Calculations with PBE+D3(BJ) in VASP were made for one candidate after another, to find among 9 point defects in crystals that contain selenium one with a change in volume per atom of 3.1 % within 0.1 %. Earlier calculations had already given the distance to the site's neighbours of every candidate. These values were as follows.

```
candidate,crystal structure,defect,mean distance to neighbours (Å)
VSbSe4,P-6m2,25% Cl,2.88
NbWSe4,P-3m1,"V-doped, cell of 36 atoms",2.50
GaInTeSe,P-6m2,25% Si,2.56
Ga3InSe3S,P3m1,16.7% Hg,2.68
ZrHfSe4,P-3m1,"La-doped, cell of 24 atoms",2.89
NbMoSe4,P-6m2,"Bi-doped, cell of 24 atoms",2.78
MoSeS,P3m1,25% Br,2.69
BiSeI,Pnma,25% As,2.81
W3MoSe4S4,Cm,"As-doped, cell of 24 atoms",2.54
```

For point defects in crystals that contain selenium, earlier results showed that the change in volume per atom was mostly larger where the distance to the site's neighbours was larger. The search made use of this. GaInTeSe with 25% Si was calculated first and gave -0.4 %. The result fell short of the target, and VSbSe4 with 25% Cl, whose distance to the site's neighbours was 2.88 Å, was chosen for its larger distance to the site's neighbours. It gave 1.1 %. Since the value was below the target, the search moved to a larger distance to the site's neighbours with La-doped ZrHfSe4, at 2.89 Å, which gave 3.1 %. This crystal was the one sought, and no further candidates were examined.